The question was at which share of Sc replaced by Al the lattice parameter a of Sc3BiO6 (R3) would reach 5.489 Å, within 0.020 Å. Calculations with PBEsol in VASP 6.6.1 were used to answer it. Calculations could be performed at 0, 33.3, 66.7 and 100 %, and at these settings alone.

At 33.3 %, the first calculation yielded 5.345 Å.

The value was too low. Since one run alone did not indicate the direction, a second one followed at 66.7 %, giving 5.224 Å.

The value had moved away from the target, so the next run went the other way, to 0 %, and gave 5.499 Å.

Since the value was within the tolerance, the search concluded, having required three runs in all.

Interpolated between the runs, the setting for exactly 5.489 Å came out at about 2.2 %.